The goal is the biaxial strain in the (111) plane at which Mn2FeCo (F-43m) has a density of 7.80 g/cm³, to within 0.02 g/cm³. Each run uses MEAM in LAMMPS. Only -2, -1, 0, +1 and +2 % are open to calculation.

At -2 %, the result is 8.16 g/cm³. Current value: too high. Because stretching a crystal usually lowers its density, we move to 0 %. Result: 7.95 g/cm³. By a linear estimate, the target lies at about +1.4 %. The closest available setting is +1 %, and it gives 7.84 g/cm³. The direction was right, the step too small. Next is +2 %, which gives 7.73 g/cm³. +1 % and +2 % are neighbours, and the target of 7.80 g/cm³ falls between their results. Neither is close enough. The better of the two is +1 %, at 7.84 g/cm³. Between them, a straight line crosses 7.80 g/cm³ at about +1.4 %.